Among 11 films that contain antimony, we searched for one with an ionisation energy of 5.251 eV to within 0.030 eV. Each candidate was calculated in turn with LDA as implemented in VASP 6.6.1. Previous calculations give the band gap of all candidates. They are summarised in the table that follows.

\begin{tabular}{lrrr}
\hline
candidate & crystal structure & film & band gap (eV) \\
\hline
In3Sb2As(110) & – & 14 Å, As at the surface & 0.40 \\
InAlSb2(11-20) & R3m & 4.4 Å & 1.20 \\
Li3Zn2SbO6(010) & C2/m & 13.4 Å & 2.50 \\
Al2InBSb4(11-20) & R3m & 4.2 Å & 1.22 \\
AlIn2Sb2As(010) & Imm2 & 19.8 Å & 0.35 \\
Ge2Sb2Se5(010) & Cm & 5.6 Å & 0.85 \\
AlInSbN(11-20) & R3m & 3.8 Å & 1.53 \\
Ga3Sb2As(100) & I-4m2 & 8.4 Å & 0.39 \\
Bi3SbTe5Se(010) & Cm & 8.6 Å & 0.30 \\
B3SbAsP(11-20) & P3m1 & 3.4 Å & 1.20 \\
GaAlSb2(11-20) & R3m & 4.3 Å & 1.15 \\
\hline
\end{tabular}

In earlier results for films that contain antimony, crystals whose band gap is larger mostly have a higher ionisation energy. We rely on this trend when selecting candidates.

For the first candidate, AlInSbN(11-20), the ionisation energy came out as 5.432 eV.

The last result exceeded the target. We therefore moved to a smaller band gap and calculated InAlSb2(11-20) (1.20 eV), obtaining 5.161 eV.

A straight line through the last two results puts the target at a band gap of about 1.31 eV. Of the remaining candidates, Al2InBSb4(11-20) comes nearest, at 1.22 eV, and it gave 5.238 eV.

It is therefore the crystal that was looked for. The search required three runs.